The lattice parameter b of AlIn3As4 (R3m) is to be brought to 4.3052 Å, within 0.0009 Å, by choosing the share of Al replaced by Ga. Each run is a MACE-MPA-0 calculation in MACE. The available settings are 0, 33.3, 66.7 and 100 %. Runs cannot be performed anywhere else.

At 0 % the result is 4.2927 Å.

Since the first run was already at an end of the range and came out too low, all remaining settings lie on one side. 66.7 % is next and gives 4.3056 Å. This falls within the tolerance, which ends the search.